Screening of crystals that contain mercury for density of states near the Fermi level

The objective is to find, among 8 crystals that contain mercury, a crystal whose density of states near the Fermi level is 0.497 states/eV per atom within 0.008 states/eV per atom. Each candidate is calculated separately with BLYP in VASP. The calculations were performed on structures that had been relaxed beforehand with PBE. For all candidates, the mean atomic mass is available in advance, as given in the following table.

\begin{tabular}{lrr}
\hline
candidate & structure & mean atomic mass (u) \\
\hline
MgZrHg6 & P-6m2 & 164.9 \\
MgVHg6 & P-6m2 & 159.8 \\
CuHg2Ir & P4/mmm & 164.2 \\
MgTaHg6 & P-6m2 & 176.1 \\
NiCuHg2 & P4/mmm & 130.9 \\
MgHfHg6 & P-6m2 & 175.8 \\
MgTiHg6 & P-6m2 & 159.5 \\
CuHg2Ru & P4/mmm & 141.4 \\
\hline
\end{tabular}

The selection relies on a trend seen in earlier results for crystals that contain mercury: those with a higher mean atomic mass mostly have a lower density of states near the Fermi level. The initial candidate is MgVHg6, which gives 0.677 states/eV per atom. To lower the result, the next crystal has a higher mean atomic mass: MgTaHg6, at 176.1 u. Its calculation gives 0.479 states/eV per atom. Using a linear estimate from the last two results, the target corresponds to a mean atomic mass of about 174.6 u. MgHfHg6 is closest with 175.8 u, and its calculation yields 0.500 states/eV per atom. The search is therefore complete, with this crystal as the result after three runs.